To find the biaxial strain in the (100) plane at which GeO2 (rutile) attains a lattice thermal conductivity at 300 K of 47.80 W/(m K), within 0.20 W/(m K), we performed a series of PBEsol calculations with GPAW 26.7.0. Since runs are possible only at -3.6, -2.4, -1.2 and 0 %, the answer is restricted to these values.

We began at 0 %, where the calculation yields 43.99 W/(m K). The opening run used an extreme setting and fell short of the target. This left settings on only one side to test, so -2.4 % was tried next and yielded 47.30 W/(m K). The last step moved the value in the right direction but not far enough, so we continued to -3.6 %, which gives 48.17 W/(m K). The search closed without success. Of the two adjacent settings -3.6 % and -2.4 %, whose results enclose the target of 47.80 W/(m K), -3.6 % comes nearer with 48.17 W/(m K), but still lies outside the tolerance, as does the other. Interpolating linearly between them gives about -3.1 % for the target.